## Setting biaxial strain in the (001) plane to obtain a target density for TaAlO4 (I-4m2)

For TaAlO4 (I-4m2), the biaxial strain in the (001) plane was sought at which the density equalled 6.447 g/cm³ to within 0.008 g/cm³. The runs used PBE in VASP 6.6.1. Only the settings -3, -2, -1 and 0 % were available for the runs.

The search began at 0 %, which gave 6.394 g/cm³.

At this point the result was too low. It is known that stretching a crystal usually lowers its density. The search therefore moved to -2 %, which gave 6.501 g/cm³.

A linear estimate from the last two runs put the target at about -1.0 %, so the next run was made at the nearest available setting, -1 %. It gave 6.449 g/cm³.

With the result within the tolerance around the target of 6.447 g/cm³, the search was complete after three runs.

The runs are tabulated below in the order in which they were performed.

```
strain (%)	density (g/cm³)
0	6.394
-2	6.501
-1	6.449
```